**ThB12 (Fm-3m): adjusting pressure to obtain a required mean nearest-neighbour distance**

At which pressure does the mean nearest-neighbour distance of ThB12 (Fm-3m) reach 1.823 Å, within 0.001 Å? This is determined here through r2SCAN+rVV10 calculations in VASP. Results can be obtained at 0, 2.5, 5 and 10 GPa. Intermediate or additional settings are not available.

The first run, at 0 GPa, gives 1.829 Å. At this stage the result is too high. It is known that pressure usually brings the atoms closer together. The search therefore moves to 2.5 GPa, where the value is 1.823 Å. The search is complete after two runs: 2.5 GPa gives 1.823 Å, meeting the target.